Here we search for the biaxial strain in the (001) plane at which the density of GaAl3N4 (P-43m) equals 4.027 g/cm³ to within 0.008 g/cm³, using r2SCAN in VASP 6.6.1. Calculations are only available at the following settings: -2, -1, 0, +1 and +2 %.

To begin with, we calculate at -1 % and get 4.065 g/cm³.

With the value too high at this point, the physics helps: stretching a crystal usually lowers its density. Following that, the next setting is 0 %, which gave 4.027 g/cm³.

That falls within the tolerance, which finishes the search after two runs.